**On the strain along [010] under uniaxial stress required for a chosen volume per atom in Zr2Hf3S10 (C2/m)**

For Zr2Hf3S10 (C2/m), we seek the strain along [010] under uniaxial stress that yields a volume per atom of 21.473 Å³ to within 0.020 Å³, by means of PBE+D3(BJ) calculations in VASP 6.6.1. Runs are available exclusively at -1, 0, +1 and +2 %, and no intermediate settings were examined.

A first run is performed at 0 % and gives 21.624 Å³.

The result to date is too high. It is established that stretching a crystal usually gives it more volume, so the search continues with -1 %, for which a value of 21.480 Å³ is obtained. As this matches 21.473 Å³ within the tolerance, the procedure is complete after two runs.